Tuning the minimum optical phonon frequency of AlGaIn2N4 (I-4) through the biaxial strain in the (001) plane

We now ask at which biaxial strain in the (001) plane the minimum optical phonon frequency of AlGaIn2N4 (I-4) reaches 138 cm⁻¹, to within 1 cm⁻¹, and we answer this with calculations using PBEsol in VASP. In answering this, we are restricted to the settings at which a run can be made, namely -1.5, 0, +1.5 and +3 %.

Our first run is made at 0 % and returns 142 cm⁻¹. We are above the target and need a second point to see which way to go. At +1.5 % the calculation gives 145 cm⁻¹. A linear estimate from the last two runs places the target near -2.0 %. The nearest setting we can use is -1.5 %, and there the calculation gives 139 cm⁻¹. Since this is within the tolerance of the target, the search ends at this point.